Using VASP with r2SCAN, I searched for the share of Sr replaced by Mg at which the volume per atom of SrO (rock salt) comes to 17.2 Å³, within 0.3 Å³. For this check, the available settings are 0, 25, 50 and 75 %, so the answer has to come from one of those.

The first calculation, at 50 %, gives 14.0 Å³.

The value is below the target, but one run says nothing about the slope. A second run at 25 % gives 15.8 Å³.

The last two runs, joined by a straight line, hit the target at roughly 6 %. 0 % is the nearest setting I can use, and it gives 17.3 Å³.

Close enough to the target of 17.2 Å³. Done after three runs.

Here are all the runs described above, in the order they were made.

| share replaced (%) | volume per atom (Å³) |
|---|---|
| 50 | 14.0 |
| 25 | 15.8 |
| 0 | 17.3 |